### Searching among crystals of space group I4/mmm for a target elastic constant C12

Which of 13 crystals of space group I4/mmm has an elastic constant C12 of 43.2 GPa, to within 6.0 GPa? To answer this, the elastic constant C12 is calculated with SevenNet-l3i5 in SevenNet 0.13.0 for one candidate at a time.

For each candidate, the volume per atom has been determined in earlier calculations. These values are collected below.

```
candidate	volume per atom (Å³)
Y2AuO4	14.013
Ta3NbAl4	16.784
Zr3C2N	12.909
Mg4Sb2O	19.473
Cs2RbF3	27.205
Ti3C2N	10.050
TiSn2N2O	13.746
Au2BC2	14.116
Al4CoNiRu2	12.870
AlNi7	10.985
Na4ZnTe2Cl2	27.702
Cs2CdCl2F2	30.873
Hf3C2N	12.316
```

In earlier results for crystals of space group I4/mmm, the volume per atom and the elastic constant C12 mostly move in opposite directions, those with a larger volume per atom having a lower elastic constant C12. This serves as a guide to the choice. For Al4CoNiRu2, the first candidate, the calculation yields 157.3 GPa. To lower the result, the search moves to a larger volume per atom, selecting Cs2RbF3 (27.205 Å³). The value obtained is 15.8 GPa. Being too low, this value points to a crystal with a smaller volume per atom. Mg4Sb2O, with 19.473 Å³, is calculated next and gives 45.6 GPa. With this value, the crystal meets the target of 43.2 GPa and the search is complete after three runs.